The question here is simple: which share of Bi replaced by Sb gives Bi2Te3 (R-3m) a lattice parameter a of 4.282 Å, to within 0.006 Å? We answer it step by step with PET-OMat-S+D3(BJ) calculations in UPET 0.3.1. Only the following settings are available for the runs: 0, 12.5, 50, 87.5 and 100 %.

The first run, at 0 %, gives 4.401 Å. Our first run sat at one end of the range of settings, and the value it gave was too high. The only way forward is towards the other end, so we try 50 % next and obtain 4.347 Å. We are getting closer, but not yet there. Going further, to 100 %, gives 4.286 Å. This is within the tolerance, so the search ends here.